**Screening films with (11-20) faces for a target surface energy**

This search looks among 11 films with (11-20) faces for one with a surface energy of 2.0 J/m², within 0.1 J/m². Candidates are calculated one by one with PET-MAD-S 1.6 in UPET 0.3.1.

The table below shows the mean nearest-neighbour distance for each candidate. The values come from earlier calculations.

| candidate | crystal structure | film | mean nearest-neighbour distance (Å) |
|---|---|---|---|
| InN(11-20) | wurtzite | 7.1 Å | 2.095 |
| GaIn2As3(11-20) | P3m1 | 4.2 Å | 2.502 |
| Ta2CN(11-20) | P3m1 | 6.5 Å | 1.999 |
| Mg2Zn3S5(11-20) | R3m | 5.8 Å | 2.308 |
| RhF3(11-20) | R-3c | 4.9 Å | 1.918 |
| GaInP2(11-20) | R3m | 4.1 Å | 2.349 |
| InAuSb2(11-20) | R3m | 6.8 Å | 2.687 |
| CoPtO2(11-20) | R-3m | 4.3 Å | 1.877 |
| CaZnCdSb2(11-20) | P3m1 | 9.1 Å | 2.816 |
| Ga2In2As3P(11-20) | R3m | 8.2 Å | 2.460 |
| Sn2PbS3(11-20) | P-3m1 | 6.1 Å | 2.669 |

Earlier results for films with (11-20) faces show a trend. Those with a larger mean nearest-neighbour distance mostly have a lower surface energy. We use this to guide the choice.

InAuSb2(11-20) is the first candidate. It gives 0.3 J/m². This is under the target. Next is CoPtO2(11-20), with a smaller mean nearest-neighbour distance of 1.877 Å. The result is 2.2 J/m². A straight line through the last two points suggests a mean nearest-neighbour distance of about 1.962 Å. The candidate left that comes nearest is Ta2CN(11-20), with 1.999 Å. It gives 1.9 J/m². This is the crystal we were looking for. No more candidates are needed.